### Finding a crystal with a set Young's modulus among crystals that contain molybdenum

For 10 crystals that contain molybdenum, MACE-MPA-0+D3(BJ) calculations in MACE determine the Young's modulus one crystal at a time until one matches 54.8 GPa within 1.0 GPa.

Earlier calculations supply these values of the formation energy for the candidates:

\begin{tabular}{lr}
\hline
candidate & formation energy (eV/atom) \\
\hline
W2MoSe2S4 (Cm) & -0.8443 \\
WMo3TeS7 (P3m1) & -0.8624 \\
Mo3Te2S4 (Cm) & -0.7119 \\
Mo2TeS3 (Imm2) & -0.7788 \\
W3MoTe2Se2S4 (Pm) & -0.6369 \\
W2Mo2SeS7 (P3m1) & -0.9308 \\
WMo3S8 (Pmm2) & -0.9815 \\
WMoTe4 (Cm) & -0.1755 \\
Mo3Se2S4 (Cm) & -0.8899 \\
MoSeS (P-3m1) & -0.8294 \\
\hline
\end{tabular}

In earlier results, crystals that contain molybdenum whose formation energy is higher mostly show a Young's modulus that is lower. The choice of candidates relies on this.

First, we calculate MoSeS and obtain 94.3 GPa.

Too high, so we choose WMoTe4, whose formation energy is higher at −0.1755 eV/atom. Its result is 54.4 GPa.

This is the crystal the search looks for, so the search stops.